**Screening crystals of space group Pm-3m that contain oxygen for a specified bulk modulus**

The target is a bulk modulus of 91.63 GPa, within 4.00 GPa, among 10 crystals of space group Pm-3m that contain oxygen. Calculations with PET-OMat-S in UPET 0.3.1 were done for one candidate at a time.

For each of the candidates, the volume per atom is known from previous calculations. These values are given below.

```json
[
  {"candidate": "TiO", "volume per atom (Å³)": 11.25},
  {"candidate": "FeNi3O4", "volume per atom (Å³)": 9.74},
  {"candidate": "Cd3CoO4", "volume per atom (Å³)": 12.90},
  {"candidate": "SbO", "volume per atom (Å³)": 16.95},
  {"candidate": "Fe3NiO4", "volume per atom (Å³)": 10.35},
  {"candidate": "CdCu3O4", "volume per atom (Å³)": 10.81},
  {"candidate": "Ba3SrO4", "volume per atom (Å³)": 21.14},
  {"candidate": "CdSn3O4", "volume per atom (Å³)": 15.98},
  {"candidate": "SrEu3O4", "volume per atom (Å³)": 16.72},
  {"candidate": "Mg3ZnO4", "volume per atom (Å³)": 9.79}
]
```

The choice of candidates was guided by earlier results for crystals of space group Pm-3m that contain oxygen, in which a larger volume per atom is mostly accompanied by a lower bulk modulus. The search started with Fe3NiO4, giving a bulk modulus of 147.80 GPa. The value is above the target, so the next candidate has a larger volume per atom. This is CdSn3O4 (15.98 Å³), which gives 89.96 GPa. This is within the tolerance, so this crystal is the one that was being looked for.